A search of crystals that contain nitrogen for a specified Fermi velocity

Among 8 crystals that contain nitrogen, one is sought whose Fermi velocity equals 4.5 ×10⁵ m/s within 0.1 ×10⁵ m/s. The candidates are calculated one after the other with HSE03 in the unnamed code. For each candidate, the mean nearest-neighbour distance has already been calculated. The values are as follows.

| candidate | structure | mean nearest-neighbour distance (Å) |
|---|---|---|
| Zn2InN | R-3m | 2.355 |
| Mg2InN | R-3m | 2.394 |
| InCd2N | R-3m | 2.548 |
| InCu2N | R-3m | 2.270 |
| HfTi2N | Cmmm | 2.103 |
| HfW2N | Cmmm | 2.144 |
| WN | WC type | 2.181 |
| HfMo2N | Cmmm | 2.135 |

Among crystals that contain nitrogen, a larger mean nearest-neighbour distance has in earlier results mostly gone with a higher Fermi velocity, and the search is guided accordingly. The first candidate is InCu2N, whose Fermi velocity comes out as 7.4 ×10⁵ m/s. The result lies above the target. The next choice is therefore HfTi2N, whose mean nearest-neighbour distance of 2.103 Å is smaller. Its result is 4.5 ×10⁵ m/s. As this agrees with the target value of 4.5 ×10⁵ m/s within the tolerance, this crystal is the one sought.